We looked for the biaxial strain in the (001) plane at which Li2W2O7 (P-1) has a strain normal to the plane of 1.535 %, to within 0.200 %, using PET-OMat-S in UPET 0.3.1. Runs were only possible at -2, -1, +1 and +2 %.

The search began at +1 %. The result was −0.875 %.

Because a crystal that is stretched in a plane usually gets thinner across it and the last result was too low, the next setting followed directly: −1 %. Its run gave 0.750 %.

Following a straight line through the last two points, the target should be reached near −2.0 %. We used −2 %, the nearest available setting, and obtained 1.657 %.

This was close enough to 1.535 %, which ended the search after three runs.